## Choosing the share of Se replaced by S for a target volume per atom in SnSe (rock salt)

The task is to find the share of Se replaced by S at which the volume per atom of SnSe (rock salt) reaches 24.762 Å³, within 0.100 Å³. We answer this with PET-MAD-S 1.6 calculations in UPET. The available settings are 0, 25, 50, 75 and 100 %. Nothing in between can be computed.

At 50 %, our first calculation gives 26.122 Å³. We are above the target and do not yet know which way to go, so we also run at 100 %. That gives 24.743 Å³. That is close enough to 24.762 Å³, and the search ends after two runs.